At what strain along [010] under uniaxial stress does the uniaxial stress of ScGa2PO7 (Cm) reach 1.137 GPa, within 0.200 GPa? Calculations with LDA in VASP are used to answer this. The available runs are limited to the settings -1.5, -0.75, +0.75 and +1.5 %.

Starting at -0.75 %, one obtains -0.794 GPa. Given that more stretching needs more tensile stress, a value that is too low points towards +0.75 %. The run at that setting gives 0.820 GPa. The change was in the right direction but too small, and +1.5 %, further along, is tried next, giving 1.637 GPa. The search ends without a setting within the tolerance. Neighbouring settings +0.75 % and +1.5 % give results on either side of 1.137 GPa. Of these, +0.75 % is closer, with 0.820 GPa. Interpolating linearly places the target at about +1.04 %.